Calculations with rev-vdW-DF2 in VASP were used to find the pressure that brings the lattice parameter c of Sc2Sb2Te3Se3 (Pm) to 10.028 Å within 0.020 Å. Within this data set, the setting takes the values 0, 1, 2 and 4 GPa only.

The search starts at 4 GPa, with a result of 9.760 Å.

Because pressure usually shortens the lattice parameters and the present value is too low, setting 1 GPa was taken next. It gave 10.034 Å. This value lies within the tolerance of the target, and the search stops here.